# A search of crystals that contain phosphorus for a given longitudinal speed of sound

The search covers 14 crystals that contain phosphorus for a longitudinal speed of sound of 4.96 km/s ± 0.10 km/s. Each candidate is calculated separately with r2SCAN+D3(BJ) in the unnamed plane-wave code.

For each candidate, the mean nearest-neighbour distance is available from earlier calculations. The values are as follows.

| candidate | mean nearest-neighbour distance (Å) |
|---|---|
| TiNbPC (P4/mmm) | 2.337 |
| Ta2AsP (Pc) | 2.540 |
| In6Sb2As3P (P31m) | 2.628 |
| Ga4AsP3 (Cm) | 2.357 |
| In2AsP (R3m) | 2.574 |
| BeSnP2 (I-42d) | 2.264 |
| Al3In3SbAs3P2 (P31m) | 2.486 |
| Al2AsP (R3m) | 2.389 |
| Al4AsP3 (Cm) | 2.370 |
| InP (zinc blende) | 2.546 |
| CdSnP2 (I-42d) | 2.525 |
| Zn2Ge2AsP3 (C2) | 2.341 |
| TaP (I4_1md) | 2.512 |
| BeCdSn2P4 (I-4) | 2.321 |

In earlier results for crystals that contain phosphorus, the mean nearest-neighbour distance and the longitudinal speed of sound mostly move in opposite directions. A candidate with a larger mean nearest-neighbour distance is therefore expected to have a lower longitudinal speed of sound.

The first candidate is Zn2Ge2AsP3, with a longitudinal speed of sound of 5.82 km/s. The value is too high. Al4AsP3, whose mean nearest-neighbour distance is larger at 2.370 Å, gives 7.53 km/s. The result for Al4AsP3 moved away from the target, against the rule of thumb. Mean nearest-neighbour distance is not the only factor. In6Sb2As3P follows, chosen for its larger mean nearest-neighbour distance of 2.628 Å. Result: 3.95 km/s. Linear estimate: mean nearest-neighbour distance near 2.555 Å. The nearest remaining candidate, InP at 2.546 Å, gives 4.95 km/s. The result lies within the tolerance, so the search stops at this crystal.